### Picking a crystal by surface energy among films with (010) faces that contain arsenic

In this exercise, the surface energy of 13 films with (010) faces that contain arsenic is calculated one at a time with PET-OMat-S in UPET until one comes within 0.03 J/m² of 0.57 J/m². For each candidate, the mean nearest-neighbour distance was obtained in earlier calculations. The values are collected here.

| candidate | crystal structure | film | mean nearest-neighbour distance (Å) |
|---|---|---|---|
| Al3Ga3Sb2As3P(010) | Cm | 12.3 Å | 2.47 |
| Ga4SbAsP2(010) | Cm | 8.0 Å | 2.42 |
| AlGa2SbAs2(010) | Cm | 6.3 Å | 2.51 |
| Ga3AsP2(010) | Imm2 | 5.9 Å | 2.39 |
| In3As2P(010) | Imm2 | 19.2 Å | 2.61 |
| Nb2AsP(010) | Cm | 5.1 Å | 2.50 |
| Al2InAs3(010) | Imm2 | 6.2 Å | 2.50 |
| Al2In3As4P(010) | Cm | 4.2 Å | 2.46 |
| CoPdAs(010) | Pnma | 7.4 Å | 2.38 |
| Al5SbAs2P2(010) | Imm2 | 8.1 Å | 2.43 |
| ZnSiAsP(010) | Cc | 11.6 Å | 2.32 |
| FeAsS(010) | P2_1/c | 14.0 Å | 2.22 |
| Al2Ga2AsP3(010) | Cm | 5.9 Å | 2.37 |

The choice is guided by earlier results for films with (010) faces that contain arsenic, where a lower surface energy is mostly found together with a larger mean nearest-neighbour distance.

1. As a first candidate, Nb2AsP(010) gives 2.33 J/m².
2. The result is too high, so the search moves to a larger mean nearest-neighbour distance. For In3As2P(010), with 2.61 Å, the value is 0.45 J/m².
3. The result is too low, so the search moves to a smaller mean nearest-neighbour distance. For AlGa2SbAs2(010), with 2.51 Å, the value is 0.57 J/m².

That is within the tolerance, so this crystal is the answer, found after three runs.